## Screening crystals that contain silicon for a target mean nearest-neighbour distance

Which of 16 crystals that contain silicon has a mean nearest-neighbour distance of 2.6115 Å? A deviation of up to 0.0300 Å is accepted. The mean nearest-neighbour distance is computed with PET-OMAD-S in UPET 0.3.1, for one crystal after another.

The table below gives the known mean atomic mass of each candidate.

```
candidate	structure	mean atomic mass (u)
Hf2SiC	P4/mmm	99.27
Si7C	R3	26.08
SrAuSi3	I4mm	73.77
ScNbSi2	Pmn2_1	48.51
ZrNbSiGe	Pmm2	71.21
Si3Ge7	R3m	59.27
SiGe2	I4/mmm	57.78
HfTiSi4	P2/c	56.45
Ni3PtSi8	Pm-3m	49.65
VSi2	P6_422	35.70
Zr2HfTiSi4	Pm	65.14
Si4SnC5	Cm	29.11
ZrNi2Si2	I4/mmm	52.96
Si5C	P3m1	25.41
WSiGe	Cm	94.85
Mg4SiGe	P4/mmm	32.99
```

In earlier results for crystals that contain silicon, the mean atomic mass and the mean nearest-neighbour distance mostly rise together. Candidates with a higher mean atomic mass are therefore expected to have a larger mean nearest-neighbour distance. This guides the choice.

1. SrAuSi3 is calculated first. It gives 2.6469 Å.
2. The target is lower than this result. The next choice is Zr2HfTiSi4, whose mean atomic mass is lower, at 65.14 u. It gives 2.5506 Å.
3. The last two results define a straight line in mean atomic mass. This line meets the target near 70.60 u. ZrNbSiGe is nearest to that, at 71.21 u, and gives 2.6404 Å.

The sought crystal has been found. No further candidates are checked.